## Identifying a crystal with the required density from among crystals with the Heusler structure that contain ruthenium

The task is to find which of 10 crystals with the Heusler structure that contain ruthenium has a density of 9.47 g/cm³, to within 0.20 g/cm³. The density is calculated for one candidate at a time with PET-OMAD-S in UPET.

The candidates and their known mean atomic masses are listed below.

| candidate | mean atomic mass (u) |
|---|---|
| RuWMo2 | 119 |
| AlRu2Mo | 81 |
| TaInRu2 | 124 |
| LuRu2Sn | 124 |
| LiZn2Ru | 60 |
| AlCu2Ru | 64 |
| LuZrRu2 | 117 |
| TaNbRu2 | 119 |
| LiAl2Ru | 40 |
| Ga2RhRu | 86 |

Among crystals with the Heusler structure that contain ruthenium, a higher mean atomic mass has generally gone with a higher density in earlier results, and the search is steered accordingly.

1. First candidate: LuRu2Sn, giving a density of 12.24 g/cm³.
2. The value exceeds the target. We therefore moved to Ga2RhRu, whose mean atomic mass is lower at 86 u, and obtained 10.72 g/cm³.
3. From the last two results, a linear estimate puts the target at a mean atomic mass of roughly 55 u. Among those left, LiZn2Ru is nearest with 60 u. It yielded 7.62 g/cm³.
4. The straight line through the two latest results meets the target at a mean atomic mass of about 76 u. Among the remaining crystals AlRu2Mo, with 81 u, is closest, and its result is 9.73 g/cm³.
5. Being too high, this points towards a lower mean atomic mass. The candidate AlCu2Ru, with a mean atomic mass of 64 u, gives 8.49 g/cm³.

Search closed after five runs. On the results to date and the rule used to guide the search, the required crystal should have a mean atomic mass between 64 u and 81 u. None of the candidates not yet tried falls within that range. The nearest result was that of AlRu2Mo, at 9.73 g/cm³.